How to screen crystals that contain cobalt for a target Young's modulus

In this example, the question is which of 14 crystals that contain cobalt has a Young's modulus of 72 GPa, within 9 GPa. We calculate the Young's modulus for one candidate at a time, using MACE-MPA-0 in MACE.

Earlier calculations give the volume per atom of each candidate, listed in the table below.

```
candidate	structure	volume per atom (Å³)
VCo6Si6	P6/mmm	11.600
CoIrSi2	Pmc2_1	13.020
Fe6CoNiB8	C2	7.792
CoNi2Cu	Cmmm	11.152
Co2NiCu3Ir2	P2	12.399
CoMoGe	P-62m	13.254
CoPdPt2Si2Ge2	Pm	14.985
Co8Pt	I4/mmm	11.546
V3Co2RuSi3	Imm2	14.395
Fe2CoRh	Heusler	12.740
Cd2Co3Ni3C2	Pmmm	11.395
MnFeCoNi5	Pmm2	11.325
CoNi2Pt3Si3	P3m1	14.747
CoBiSO2	P4mm	15.991
```

Earlier results for crystals that contain cobalt show that those with a larger volume per atom mostly have a lower Young's modulus. We can use this to guide the choice. To start, we calculate Fe2CoRh and obtain 227 GPa. That is too high, so next is a crystal with a larger volume per atom: CoBiSO2, at 15.991 Å³. It gives 69 GPa. This is the crystal we were looking for, so the search is finished.